The aim is to find, among 12 crystals of space group P6/mmm, one with a maximum zone-centre phonon frequency without LO shift of 232.2 cm⁻¹ ± 30.0 cm⁻¹. Candidates are calculated one by one with r2SCAN in the unnamed code. The mean atomic mass of each candidate is already known. It is listed below.

| candidate | mean atomic mass (u) |
|---|---|
| LiMgC12 | 13 |
| InNi | 87 |
| LiHgSi12 | 39 |
| MoB2 | 39 |
| SrAu5 | 179 |
| Cd2Bi | 145 |
| ScB2 | 22 |
| BaGa2 | 92 |
| ZrB2 | 38 |
| LaCu2 | 89 |
| NbAu2 | 162 |
| TiB2 | 23 |

The choice is guided by earlier results for crystals of space group P6/mmm. In these, the maximum zone-centre phonon frequency without LO shift is mostly lower where the mean atomic mass is higher.

We start with LiHgSi12, which gives 584.0 cm⁻¹. The result exceeds the target. We move to InNi, with a higher mean atomic mass of 87 u, and get 244.9 cm⁻¹. This crystal matches the target. No further candidates are needed.